For W2SeS3 (P3m1), I determine with PBE+D3(BJ) calculations in VASP the pressure at which the band gap comes to 0.66 eV within 0.01 eV. Only the settings 0, 1.5, 3 and 4.5 GPa could be computed, so the answer has to be chosen from among them.

At 1.5 GPa, the first calculation yields 0.74 eV. Since the result is too high and one run does not indicate the direction, I add a run at 4.5 GPa, which gives 0.59 eV.

Drawing a straight line through the two most recent results, I place the target at about 3.1 GPa. The calculation at 3 GPa, the closest setting available, yields 0.66 eV. This matches the target of 0.66 eV within the tolerance, so I stopped the search after three runs.